**Screening bismuth-doped crystals for a target substitution energy**

Goal: find which of 11 bismuth-doped crystals has a substitution energy of 1.33 eV, within 0.20 eV. We calculate the substitution energy one candidate at a time with r2SCAN in the unnamed plane-wave code.

Earlier calculations give the change in volume per atom for each candidate, listed in the table below.

| candidate | crystal structure | defect | change in volume (%) |
|---|---|---|---|
| CdHg4Te5 | I-4m2 | Bi-doped, cell of 30 atoms | 2.809 |
| Si3GeO8 | P2/m | Bi-doped, cell of 48 atoms | 5.090 |
| Ti5Sn3 | P6_3/mcm | Bi-doped, cell of 32 atoms | 0.554 |
| SiGeSnN4 | Pm | Bi-doped, cell of 28 atoms | 0.504 |
| HgZnTe2 | I-42d | Bi-doped, cell of 32 atoms | 0.348 |
| MgPbTeSe | R3m | Bi-doped, cell of 28 atoms | 0.099 |
| Cs2TeCl6 | Fm-3m | Bi-doped, cell of 36 atoms | -0.206 |
| W2Mo3Si3 | Ibam | Bi-doped, cell of 32 atoms | 3.189 |
| TaAs | I4_1md | Bi-doped, cell of 36 atoms | 1.724 |
| SnPb3O6 | R-3 | Bi-doped, cell of 40 atoms | 2.576 |
| MgSnAsP | I2_12_12_1 | Bi-doped, cell of 32 atoms | 1.245 |

For bismuth-doped crystals, earlier results link a larger change in volume per atom to a higher substitution energy in most cases. That guides which candidate comes next.

Starting candidate Bi-doped Cs2TeCl6. Result: -0.63 eV.

Too low. We pick Bi-doped MgSnAsP with a larger change in volume per atom of 1.245 % and obtain 1.35 eV.

That settles it. This crystal is the one sought, found after two runs.